Tuning the in-plane stress of ZrTi5N6 (C2/m) through the biaxial strain in the (001) plane

The task is to find the biaxial strain in the (001) plane at which ZrTi5N6 (C2/m) has an in-plane stress of 4.7 GPa, to within 1.0 GPa, using calculations with r2SCAN in VASP 6.6.1. You are limited to the settings -2, -1, +1 and +2 %, and no runs can be made at values in between.

A first run at +2 % gives a value of 10.1 GPa. Since the value is too high and more stretching needs more tensile stress, there is no need to test settings on the other side. The next run, at -1 %, produces -5.6 GPa.

If we draw a straight line through the two most recent results, it meets the target near +1.0 %. We therefore run at +1 %, the closest setting we can use, and get 5.2 GPa. This result is within the tolerance, which completes the search.